This search finds the share of N replaced by C for which HfN (rock salt) reaches a mean nearest-neighbour distance of 2.2786 Å, with a tolerance of 0.0030 Å. Runs use WC in SIESTA 5.4.2. Permitted settings for the runs are 0, 25, 50, 75 and 100 %. Intermediate values are not available.

The first run, at 100 %, gives 2.3067 Å.

The first run already used a setting at the end of the range, and its value came out too high. That leaves only the settings on one side of it, so the next run uses 75 %. It gives 2.2941 Å.

A straight line through the last two runs reaches the target near 44 %. The nearest available setting, 50 %, gives 2.2789 Å.

The target is met within the tolerance, which ends the search.